### Finding a crystal with a given transverse speed of sound among crystals of space group I-4m2

Among 9 crystals of space group I-4m2, I look for one whose transverse speed of sound is 2.707 km/s within 0.100 km/s. Each candidate gets its own PET-OMAD-S calculation in UPET 0.3.1. The candidates and their known mean atomic mass are as follows.

```
candidate,mean atomic mass (u)
AlGa2P3,43.2
AlGa2Sb3,88.6
Hg5SeS4,121.0
Mg2ZnTe3,82.8
AlGa2N3,34.7
Lu2VAsO8,50.3
Si7Sn3,55.3
AlGa2As3,65.2
ScAl2N3,23.5
```

For crystals of space group I-4m2, earlier results link a higher mean atomic mass to a lower value of transverse speed of sound in most cases. I pick candidates with this in mind.

1. For Mg2ZnTe3, the first candidate, the transverse speed of sound comes out as 1.801 km/s.
2. Below the target. A crystal with a lower mean atomic mass comes next, Si7Sn3 with 55.3 u, giving 2.759 km/s.

This is the crystal I was looking for, so the search ends here.